Search over biaxial strain in the (001) plane for a target strain normal to the plane in Co2SbAsS2 (P2_1)

Calculations with PET-MAD-S 1.6 in UPET were run to find the biaxial strain in the (001) plane that brought the strain normal to the plane of Co2SbAsS2 (P2_1) to -0.75 % within 0.07 %. The available runs covered -1.6, -0.8, +0.8 and +1.6 %, and nothing in between or beyond.

Run one was done at -0.8 % and gave 0.35 %.

The last result was too high. The next setting, +1.6 %, was chosen on the side indicated by the fact that a crystal that is stretched in a plane usually gets thinner across it. It gave -0.71 %. This was within the tolerance, and the search ended after two runs.